Finding the pressure at which RbPbI2Br (Pmmm) reaches the wanted lattice parameter c

Goal: the pressure at which the lattice parameter c of RbPbI2Br (Pmmm) reaches 8.1509 Å, within 0.0200 Å. Calculations with r2SCAN in VASP 6.6.1 answer this. The available settings are limited to 0, 1.5, 3 and 6 GPa.

Starting at 0 GPa gives 8.4722 Å. It is known that pressure usually shortens the lattice parameters. With the value too high, the next setting is 1.5 GPa, and it gives 8.3400 Å. The last two runs, joined by a straight line, point to about 3.6 GPa. The nearest setting available is 3 GPa, which gives 8.2604 Å. A linear estimate from the last two runs puts the target near 5.1 GPa. We run at 6 GPa, the closest available setting, and get 8.1506 Å. This is close enough to the target, and the search ends after four runs.

All runs described above, in the order made:

```
pressure (GPa)	c (Å)
0	8.4722
1.5	8.3400
3	8.2604
6	8.1506
```